**Search among crystals that contain tin for a set minimum direct gap**

The aim is to find which of 10 crystals that contain tin has a minimum direct gap of 2.27 eV, to within 0.07 eV. The minimum direct gap is calculated for one candidate at a time with PBE in GPAW. The geometries come from an earlier relaxation with rev-vdW-DF2. The candidates are listed below with their mean atomic mass, which is already known.

```
candidate    structure  mean atomic mass (u)
GeSnO2            Pma2                 55.83
SnO             Cmc2_1                 67.35
CuSn2SbBr8        P4mm                 88.50
Sn2SbS2Br3      Cmc2_1                 82.88
Ge2Sn2Se3S          Pm                 81.46
GeSn3O4             Cm                 61.59
Ge6Sn2Se5S3         Pm                 72.76
Ge3SnBr8         P-6m2                 81.32
PbSnS2            P3m1                 97.51
SnSe              Cmcm                 98.84
```

Earlier results for crystals that contain tin show that those with a higher mean atomic mass mostly have a smaller minimum direct gap, which guides the choice of candidate. Starting with PbSnS2, the result is 0.85 eV. The result falls short of the target, so a crystal with a lower mean atomic mass is needed. SnO, with 67.35 u, gives 1.62 eV. The value is below the target. The next candidate has a lower mean atomic mass: GeSnO2, at 55.83 u, which gives 2.20 eV. This is the crystal that matches 2.27 eV, so the search finishes here.